Which pressure gives the lattice parameter a we want for Ag2PdO2 (Immm)

For Ag2PdO2 (Immm) we search for the pressure that gives a lattice parameter a of 3.00 Å within 0.01 Å. Each run is a PBE calculation in VASP 6.6.1. Only 0, 2, 4 and 8 GPa are available as settings for a run.

The first run, at 0 GPa, gives 3.04 Å. The current result is too high. It helps to recall that pressure usually shortens the lattice parameters. Following that, we moved to 4 GPa, with a result of 3.00 Å. The result lies within the tolerance, and we stop the search at this point.